Crystals of space group Imm2 with a prescribed minimum direct gap

Search among 12 crystals of space group Imm2 for a minimum direct gap of 1.69 eV, within 0.05 eV. Each candidate is calculated separately with PBE+D3, using CP2K 2026.2.

For each candidate, the formation energy is already available from previous calculations:

| candidate | formation energy (eV/atom) |
|---|---|
| MgZn2Te3 | -0.55 |
| Ga3AsP2 | -0.41 |
| ZnCd4Se5 | -0.66 |
| In2B3N5 | -0.24 |
| MgZn2Se3 | -0.87 |
| CsRbIn2BrCl5 | -1.66 |
| Al3In2Sb4As | -0.18 |
| Al2Ga3Sb3As2 | -0.25 |
| Al2Ga3Sb3P2 | -0.27 |
| Al3Ga2Sb4As | -0.21 |
| Al3AsP2 | -0.58 |
| ZnCd4Te5 | -0.54 |

Within crystals of space group Imm2, earlier results show that candidates with a higher formation energy mostly have a smaller minimum direct gap. The next candidate is chosen accordingly.

1. The search begins with MgZn2Te3, which gives 1.53 eV.
2. Too low, so a lower formation energy is chosen: ZnCd4Se5, at -0.66 eV/atom. Result: 0.61 eV.
3. Against expectation, ZnCd4Se5 moved the result away from the target. The formation energy alone does not determine the outcome. The search goes on. To raise the result, CsRbIn2BrCl5 is taken next, with a lower formation energy of -1.66 eV/atom. It gives 1.76 eV.
4. The last result is too high, so the next candidate has a higher formation energy: MgZn2Se3, with -0.87 eV/atom. It gives 1.67 eV.

The tolerance is met, and the search ends with this crystal.